Finding a crystal with a chosen formation energy among crystals that contain nitrogen

The task is to find, among 12 crystals that contain nitrogen, a crystal with a formation energy of −1.2092 eV/atom to within 0.0400 eV/atom. Each candidate is calculated in turn with revTPSS in VASP. The candidates and their mean nearest-neighbour distances, known from earlier calculations, are listed below.

\begin{tabular}{lrr}
\hline
candidate & structure & mean nearest-neighbour distance (Å) \\
\hline
PaN & rock salt & 2.464 \\
HfN & rock salt & 2.255 \\
ZrTiN2 & P4/mmm & 2.212 \\
AlMoN2 & P-3m1 & 2.060 \\
Sc3In2N5 & I4/mmm & 2.253 \\
Zr3HfN4 & Pm-3m & 2.283 \\
TaNbN2 & P-6m2 & 2.226 \\
Sc3AlInN5 & R3m & 2.214 \\
HfMoN2 & P4/mmm & 2.207 \\
AlN & wurtzite & 1.894 \\
TiMoN2 & P4/mmm & 2.139 \\
TaNbN2 & P-3m1 & 2.224 \\
\hline
\end{tabular}

Since earlier results for crystals that contain nitrogen show a larger mean nearest-neighbour distance mostly accompanying a lower formation energy, the search among them relied on this tendency.

Starting with TiMoN2, the calculated formation energy is −0.9483 eV/atom. To bring the result down, we choose a crystal with a larger mean nearest-neighbour distance, TaNbN2 (P-3m1) at 2.224 Å, which gives −1.0489 eV/atom. Since the result lies above the target, we turn to a crystal with a larger mean nearest-neighbour distance, namely Zr3HfN4 (2.283 Å), which yields −1.8627 eV/atom. From the last two results, a linear estimate suggests a mean nearest-neighbour distance of about 2.236 Å. Among the remaining crystals, TaNbN2 (P-6m2) (2.226 Å) lies nearest and gives −1.2270 eV/atom. This crystal therefore meets the target of −1.2092 eV/atom, which completes the search after four runs.